This section describes a search among 13 crystals that contain indium for a minimum direct gap of 1.05 eV (tolerance 0.07 eV). Candidates were calculated sequentially with PBE in GPAW 26.7.0. The crystal structures had previously been relaxed with PBEsol. Known values of mean atomic mass for the candidates are collected in the table below.

<table>
<tr><th>candidate</th><th>structure</th><th>mean atomic mass (u)</th></tr>
<tr><td>In2S3</td><td>Cc</td><td>65</td></tr>
<tr><td>AlInSbP</td><td>R3m</td><td>74</td></tr>
<tr><td>AlGaInAs3</td><td>Imm2</td><td>73</td></tr>
<tr><td>K6InAuS4</td><td>R-3</td><td>56</td></tr>
<tr><td>AlGaIn2O6</td><td>P-6m2</td><td>42</td></tr>
<tr><td>ScGa2InO6</td><td>Cm</td><td>40</td></tr>
<tr><td>Ga3InB2P6</td><td>P-4m2</td><td>44</td></tr>
<tr><td>InSbOF5</td><td>C2/m</td><td>43</td></tr>
<tr><td>GaIn2P3</td><td>I-4m2</td><td>65</td></tr>
<tr><td>Ga4InP5</td><td>I-4</td><td>55</td></tr>
<tr><td>ZnIn2Te2Se2</td><td>C2</td><td>101</td></tr>
<tr><td>GaInP2</td><td>Pmn2_1</td><td>62</td></tr>
<tr><td>AlGaIn4P6</td><td>P3m1</td><td>62</td></tr>
</table>

Earlier results for crystals that contain indium show that those with a higher mean atomic mass mostly have a smaller minimum direct gap, and this trend was used to guide the choice of candidates. The first candidate is Ga3InB2P6, for which the minimum direct gap comes out at 0.44 eV. Being below the target, this result points to a lower mean atomic mass. ScGa2InO6, with 40 u, was therefore calculated next and gives 2.44 eV. A straight line through the last two results puts the target at a mean atomic mass of about 43 u. Of the remaining candidates, InSbOF5 comes closest (43 u), and it gives 1.06 eV. The search thus ends with this crystal, whose value agrees with the target of 1.05 eV within the tolerance.